Dependence of the mean nearest-neighbour distance of Zr2HfO6 (Immm) on pressure

This section determines the pressure for which the mean nearest-neighbour distance of Zr2HfO6 (Immm) is 2.1798 Å within 0.0020 Å. All runs use PET-OMat-S in UPET. Runs are available at 0, 4, 8, 12 and 16 GPa and at no intermediate or further settings.

A first run at 0 GPa results in 2.2021 Å. Because pressure usually brings the atoms closer together, a value that is too high indicates which side to search. The next setting was 4 GPa, and the result was 2.1902 Å. A straight line through the last two runs reaches the target at about 7.5 GPa. The nearest available setting is 8 GPa, which gives 2.1793 Å. The result is within the tolerance, which ends the search. In total, three runs were needed.